The aim is to identify, from 10 crystals of space group I2_12_12_1 that contain selenium, a crystal whose band gap equals 0.6 eV with a tolerance of 0.1 eV. Candidates are calculated one after another with r2SCAN in the unnamed plane-wave code.

Earlier calculations provide the mean nearest-neighbour distance for every candidate, as summarised in the following table.

```
candidate  mean nearest-neighbour distance (Å)
Zn2CdSe3                                  2.52
GaAuTeSe                                  2.56
AlAgSeS                                   2.37
AlAgTeSe                                  2.54
ZnCd2Se3                                  2.59
AlCuSeS                                   2.31
SnSeS                                     2.46
LiGaSeS                                   2.36
AlAuSeS                                   2.35
LiInSeS                                   2.48
```

In the case of crystals of space group I2_12_12_1 that contain selenium, earlier work shows that a larger mean nearest-neighbour distance is largely associated with a smaller band gap, and the search is steered accordingly.

The first candidate, AlAgTeSe, gives a band gap of 1.6 eV.

As this exceeds the target, a crystal with a larger mean nearest-neighbour distance is chosen next: ZnCd2Se3, with 2.59 Å, which gives 0.6 eV.

The result for ZnCd2Se3, 0.6 eV, meets the target, completing the search after two runs.